### Finding the biaxial strain in the (100) plane that gives Al2In4SbAs5 (Cm) a chosen strain normal to the plane

At which biaxial strain in the (100) plane does the strain normal to the plane of Al2In4SbAs5 (Cm) come to 0.685 %, within 0.100 %? We determine this with PBEsol in CP2K 2026.2. Calculations are possible at -2, -1, +1 and +2 % and at no intermediate or further settings.

The first run, at +1 %, gives -0.641 %. So far the result is too low, and a crystal that is stretched in a plane usually gets thinner across it. The search therefore continues with -2 % and obtains 1.485 %. Drawing a straight line through the last two results, we expect the target at about -0.9 %. The nearest setting, -1 %, yields 0.715 %. This lies within the tolerance of the target, so the search ends.

The following table summarises all of these runs in the sequence in which they are carried out.

```json
[
  {"strain (%)": 1, "normal strain (%)": -0.641},
  {"strain (%)": -2, "normal strain (%)": 1.485},
  {"strain (%)": -1, "normal strain (%)": 0.715}
]
```